### Finding the share of Ni replaced by Co that gives FeNi3 (Cu3Au type) a desired shear modulus

For FeNi3 (Cu3Au type), the share of Ni replaced by Co is sought at which its shear modulus comes to 83 GPa, within 1 GPa, by means of PET-OMat-S calculations performed with UPET. Calculations are available only at 0, 33.3, 66.7 and 100 %, so the answer can be given only in terms of these settings.

The search begins at 100 %, where the calculation yields 76 GPa. With the first run at one end of the range producing a value that was too low, only settings lying on one side were left to examine. Of these, 33.3 % came next, and the result was 92 GPa. A straight line through the last two runs reaches the target at about 71 %. The nearest available setting is 66.7 %, which gives 83 GPa. With this value inside the tolerance, the search is complete, having taken three runs in total.